Goal of this workflow: a density of 6.737 g/cm³ (within 0.030 g/cm³) for PbAs2O6 (P-31m), reached by adjusting the pressure. Each run is a PBEsol calculation in VASP. Calculations are possible at 0, 2.5, 5, 7.5 and 10 GPa, and at no other settings.

The first run, at 2.5 GPa, gives 6.673 g/cm³.

Running 7.5 GPa next gives 6.919 g/cm³. This setting was chosen because the value was too low and pressure raises the density.

We now know the target falls between 2.5 GPa and 7.5 GPa. At 5 GPa, between the two, we get 6.800 g/cm³.

This search finishes without a setting inside the tolerance. The target of 6.737 g/cm³ sits between the results of the neighbouring settings 2.5 GPa and 5 GPa. The better of the two is 5 GPa, giving 6.800 g/cm³, and a straight line between them meets the target at roughly 3.8 GPa.

All runs are summarised in the following table, kept in the order in which they ran.

| pressure (GPa) | density (g/cm³) |
|---|---|
| 2.5 | 6.673 |
| 7.5 | 6.919 |
| 5 | 6.800 |